The question here is which of 12 crystals that contain calcium has a longitudinal speed of sound of 3.316 km/s, within 0.100 km/s. The longitudinal speed of sound is calculated one candidate at a time with PBEsol in VASP.

The table below lists the known mean atomic mass for each of the candidates.

```
candidate   structure  mean atomic mass (u)
Ca2Sb          I4/mmm                    67
CaCd2        P6_3/mmc                    88
SrCa3S4         Pm-3m                    42
Na3CaYSe4       P-43m                    57
CaTl3      Cu3Au type                   163
CaMgSi         P4/nmm                    31
SrCa2F6         P-3m1                    31
CaCd3      Cu3Au type                    94
CaMg2PN        P4/mmm                    27
Ca3Bi2          P-3m1                   108
CaGe2       CdI2 type                    62
SrCa2AsN       P4/mmm                    51
```

For crystals that contain calcium, previous calculations suggest that a higher mean atomic mass usually goes together with a smaller value of the longitudinal speed of sound. The search made use of this trend.

CaTl3 is calculated first, with a result of 2.442 km/s. This is too low, so the next candidate has a lower mean atomic mass: Ca3Bi2, with 108 u. It gives 3.132 km/s. The last two results give a straight line. The target lies at a mean atomic mass of about 93 u. Of the candidates left, CaCd3 is closest (94 u). It gives 3.274 km/s. With this value inside the tolerance, this crystal is the one that was looked for.